The target is a lattice parameter b of 3.6302 Å for HfS2 (CdI2 type), within 0.0060 Å. The setting to vary is share of S replaced by Se. Each run uses PBE+D3(BJ) in VASP. The settings at which a calculation may be performed are restricted to 0, 25, 50, 75 and 100 %.

At 100 %, the first run yields 3.7175 Å. An end setting was tried first, and the value was too high. The remaining settings all lie on one side of it. Next comes 75 %, which gives 3.6876 Å. A straight line through the last two runs reaches the target at about 27 %. The nearest available setting is 25 %. It gives 3.6288 Å. The target is 3.6302 Å, and this is within the tolerance. We stop here.